At what biaxial strain in the (010) plane does the strain normal to the plane of IrRu3 (Pmm2) reach -0.54 %, within 0.08 %? This is determined by calculations with PET-MAD-S 1.6 in UPET. Runs can be carried out at the following settings only: -1.5, -0.75, +0.75 and +1.5 %.

The first run, at -0.75 %, gives 0.39 %. The value obtained is too high. Physically, a crystal that is stretched in a plane usually gets thinner across it. The search accordingly proceeds to +0.75 %, with a result of -0.39 %. The last step did not go far enough. Continuing to +1.5 % gives -0.77 %. Neither +0.75 % nor +1.5 % gives a result within the tolerance, although the target of -0.54 % lies between them and no setting exists between the two. Of these, +0.75 % is closer, with -0.39 %. By a straight line between the two results, the target would be reached at about +1.05 %.